## GaInN2 (P3m1): adjusting biaxial strain in the (10-10) plane to reach a required mean nearest-neighbour distance

Problem: determine the biaxial strain in the (10-10) plane that gives GaInN2 (P3m1) a mean nearest-neighbour distance of 2.030 Å ± 0.001 Å. Method: PET-OMat-S, as run in UPET. Only the settings -1, 0, +1 and +2 % can be computed.

A first calculation at 0 % gives 2.017 Å.

The value so far is too low. Since stretching a crystal usually moves its atoms apart, the next setting is +2 %, which gives 2.032 Å.

The target is bracketed by the runs at 0 % and +2 %. At +1 %, in between, the result is 2.025 Å.

Results for the neighbouring settings +1 % and +2 % enclose the target of 2.030 Å, but no available setting lies within the tolerance. The best result is that of +2 %: 2.032 Å. A linear estimate places the target at about +1.7 %.